Among 10 films with (10-10) faces, we seek one with a surface energy of 0.96 J/m² to within 0.07 J/m², calculating the surface energy with PET-OMat-S in UPET for one candidate at a time.

Earlier calculations provide the mean nearest-neighbour distance for every candidate, as summarised in the following table.

| candidate | crystal structure | film | mean nearest-neighbour distance (Å) |
|---|---|---|---|
| CdTe(10-10) | wurtzite | 4.0 Å | 2.80 |
| Ta2N(10-10) | CdI2 type | 10.8 Å | 2.14 |
| CaGa2(10-10) | P6_3/mmc | 15.7 Å | 2.83 |
| CaNi2Si(10-10) | P6_3/mmc | 10.3 Å | 2.45 |
| Zr2AlN(10-10) | P6_3/mmc | 14.1 Å | 2.41 |
| Al3Pt2(10-10) | P-3m1 | 11.0 Å | 2.50 |
| ZrRuAs(10-10) | P-62m | 5.7 Å | 2.58 |
| RhPb(10-10) | P6/mmm | 6.5 Å | 2.74 |
| CdSn2Te3(10-10) | P-3m1 | 7.8 Å | 2.93 |
| TiMoN2(10-10) | P-3m1 | 9.8 Å | 2.10 |

Earlier results for films with (10-10) faces indicate that those with a larger mean nearest-neighbour distance mostly have a lower surface energy, and this trend guides the choice of candidates.

1. The first candidate, Zr2AlN(10-10), gives a surface energy of 1.97 J/m².
2. The result is above the target, so RhPb(10-10), with a larger mean nearest-neighbour distance of 2.74 Å, is calculated next and gives 0.96 J/m².

This crystal thus satisfies the target, and the search ends after two runs in total.